# Worked solution: a target volume per atom among crystals of space group R32

Problem: which of 15 crystals of space group R32 has a volume per atom of 18.84 Å³, within 0.40 Å³? I calculate the volume per atom with MACE-MPA-0 in MACE 0.3.16, one candidate at a time.

Below is the mean atomic mass of every candidate, known before the search.

| candidate | mean atomic mass (u) |
|---|---|
| LaRu2BiO6 | 65 |
| CrFeO3 | 31 |
| YScAl2O6 | 28 |
| TiAl2PbO6 | 41 |
| NaLiNb2S6 | 41 |
| Au5Sn | 184 |
| Mg2CdCu3O6 | 37 |
| InFeO3 | 44 |
| La2ZrPbO6 | 67 |
| BaSnO3 | 61 |
| CaSc2NbO6 | 32 |
| LiAgSb2O6 | 45 |
| Sc2ZrPbO6 | 48 |
| ScGa3B4O12 | 24 |
| BaLa2HfO6 | 69 |

Among crystals of space group R32, a higher mean atomic mass has mostly gone with a larger volume per atom in earlier results, and this guides my choice.

For LaRu2BiO6, my first candidate, I obtain 12.55 Å³. Since that falls short, I pick Au5Sn, with the higher mean atomic mass of 184 u. Its result is 19.01 Å³. This crystal is the answer, and I need no further candidates.